I wanted to know at which share of Ga replaced by Al the lattice parameter a of GaInSe2 (single layer) reaches 3.917 Å, within 0.001 Å. I answered this with calculations using PBE in VASP 6.6.1. Calculations are possible at 0, 33.3, 66.7 and 100 % only, and at no other setting.

My first run was at 33.3 %, and the result is 3.937 Å. That is too high, and one run does not show which way to go, so I made a second run at 100 %. It gives 3.917 Å. With this result the search is finished, after two runs in total.